Calculations with PET-MAD-S 1.6 in UPET 0.3.1 are used to find the pressure at which the volume per atom of TaRu2 (P6_422) comes to 15.22 Å³, within 0.02 Å³. The available runs cover 0, 2, 4 and 6 GPa and nothing in between.

We start at 0 GPa and obtain 15.36 Å³. It is known that pressure lowers the volume per atom. With the current value too high, the search moves to 2 GPa and obtains 15.22 Å³. This lies close enough to the target to end the search.